This report tracks a search: we vary the strain along [110] under uniaxial stress for CaC2 (I4/mmm) until its density reaches 2.16 g/cm³ within 0.01 g/cm³, calculating with PET-OMat-S in UPET 0.3.1. We restrict the search to -3, -1.5, 0, +1.5 and +3 %, since the setup allows runs at these settings only.

We start at 0 % and get 2.20 g/cm³. The current value is too high, and stretching a crystal usually lowers its density. The next run therefore uses +1.5 % and returns 2.18 g/cm³.

A linear estimate from the last two runs puts the target near +3.0 %. We run the nearest available setting, +3 %, and get 2.16 g/cm³. The result matches 2.16 g/cm³ within the tolerance, and the search stops after three runs.